Candidates are drawn from 12 films with (010) faces, and for each in turn the ionisation energy is calculated with HSE06@PBE in GPAW 26.7.0. The aim is a value of 6.8 eV, within 0.1 eV. The geometries were taken from an earlier relaxation with LDA.

The band gap of each candidate is known from earlier calculations and is listed below.

```
candidate         crystal structure             film  band gap (eV)
PdPtSe2S2(010)               P2_1/c            5.6 Å           0.60
HfSnS3(010)                    Pnma            5.5 Å           2.46
LiSbSe2(010)                     Cm            8.4 Å           0.39
Zn2CdHg2Te5(010)                 Cm            4.4 Å           2.55
Si2Ge3Sn(010)                  Imm2  6.0 Å, H-capped           1.69
Ta2O5(010)                     Cmmm           12.9 Å           2.82
AlGa2In2As5(010)                 Cm            4.1 Å           2.26
Si2N2O(010)                  Cmc2_1           11.0 Å           4.65
SiGeSnN4(010)                P2_1/m            7.8 Å           1.26
ZnCd2SeS2(010)                   Cm            8.0 Å           2.79
GeSnTe2(010)                     Cm            8.5 Å           0.78
ZrPbS3(010)                    Pnma            5.6 Å           2.56
```

The choice is guided by earlier results for films with (010) faces, in which a larger band gap is mostly accompanied by a higher ionisation energy. The search begins with Si2Ge3Sn(010), which gives 4.5 eV. The result falls short of the target. The next candidate is therefore Si2N2O(010), whose band gap is larger at 4.65 eV, and it yields 7.5 eV. The result exceeds the target. The next candidate is therefore ZnCd2SeS2(010), whose band gap is smaller at 2.79 eV, and it yields 6.5 eV. The value lies below the target, so Ta2O5(010), whose band gap of 2.82 eV is larger, is calculated next, giving 6.8 eV. The result falls within the tolerance of the target, so this is the crystal being sought.